### Tuning the uniaxial stress of ZnSnO3 (R-3) through the strain along [0001] under uniaxial stress

This search looks for the strain along [0001] under uniaxial stress at which the uniaxial stress of ZnSnO3 (R-3) equals -0.83 GPa, with a tolerance of 0.20 GPa. The calculations are done with r2SCAN in VASP. Only the settings -1, -0.5, +0.5 and +1 % can be computed.

Run one is made at +1 % and gives 1.77 GPa.

It is established that more stretching needs more tensile stress. With the value so far too high, the search continues at -0.5 %. The result is -0.94 GPa.

The search ends here, after two runs. The result is within the tolerance.

An interpolation between the runs places the exact value of -0.83 GPa near -0.439 %.